# AgInTe2 (P-42_1m): volume per atom controlled by biaxial strain in the (100) plane

We sought the biaxial strain in the (100) plane at which the volume per atom of AgInTe2 (P-42_1m) reaches 30.73 Å³ within 0.05 Å³, using MACE-MPA-0 calculations in MACE. Calculations are available only at the following settings: 0, +1.5, +3 and +4.5 %.

An initial calculation at +1.5 % yields 30.04 Å³.

Because stretching a crystal usually gives it more volume, a value that is too low indicates on which side the target lies. The next run was therefore made at +4.5 % and yielded 30.72 Å³. The target is thus met at +4.5 %, where the calculation gives 30.72 Å³.